# A search over the biaxial strain in the (001) plane for a wanted density of MgO (Pm-3n)

At which biaxial strain in the (001) plane does the density of MgO (Pm-3n) reach 2.304 g/cm³, within 0.006 g/cm³? This is answered by calculations with rigid-ion Morse in LAMMPS. We can perform runs at -3, -2, -1 and 0 %, but at no other settings.

At 0 %, the starting point, the calculation gives 2.230 g/cm³.

So far the result is too low. It is known that stretching a crystal usually lowers its density. The search therefore continues with -2 %, and the calculation returns 2.287 g/cm³.

The last two runs, joined by a straight line, point to roughly -2.6 %. The closest setting that can be used is -3 %, and it yields 2.316 g/cm³.

The target of 2.304 g/cm³ lies between the results for -3 % and -2 %, which are neighbouring settings, but neither result is within the tolerance. The closest is -3 %, with 2.316 g/cm³. A straight line between the two results reaches the target at about -2.6 %.